Crystals that contain scandium: selection by density of states near the Fermi level

Among 13 crystals that contain scandium, a crystal is sought whose density of states near the Fermi level equals 0.532 states/eV per atom, within 0.040 states/eV per atom. Each candidate is calculated in turn with SCAN in VASP. Structural relaxation preceded the calculations and was carried out with PBE.

Each candidate's mean atomic mass, known beforehand, is given in the following table.

| candidate | structure | mean atomic mass (u) |
|---|---|---|
| La2ScFeO6 | P4/mmm | 47.46 |
| YbScSi2 | Amm2 | 68.54 |
| Sc2Pb | P6_3/mmc | 99.04 |
| Sc3CoC4 | Immm | 30.23 |
| YScTi2O6 | P3m1 | 32.56 |
| KScNb2O6 | P4/mmm | 36.59 |
| ScFePd | Imma | 69.07 |
| Sc2Al | P6_3/mmc | 38.96 |
| ScBP2 | C2/m | 29.43 |
| ScNbTe3 | R-3 | 104.13 |
| Sc2In | P6_3/mmc | 68.24 |
| Y4MgScOs2 | R-3m | 100.67 |
| ScTe | NiAs type | 86.28 |

Among crystals that contain scandium, a higher mean atomic mass has mostly gone with a higher density of states near the Fermi level in earlier results. The choice of candidate follows this. First in line is Sc3CoC4. Its calculated density of states near the Fermi level is 0.348 states/eV per atom. Because the last result is too low, Sc2Al is chosen next for its higher mean atomic mass, 38.96 u. It yields 1.133 states/eV per atom. A straight line through the last two results places the target at a mean atomic mass of about 32.28 u. Of the remaining candidates, YScTi2O6 comes closest (32.56 u), and it gives 0.359 states/eV per atom. A linear estimate puts the target at a mean atomic mass of about 33.99 u. Of the remaining crystals, KScNb2O6 is nearest, at 36.59 u, and it yields 0.495 states/eV per atom. With a result of 0.495 states/eV per atom, KScNb2O6 meets the target of 0.532 states/eV per atom, and the search ends after four runs.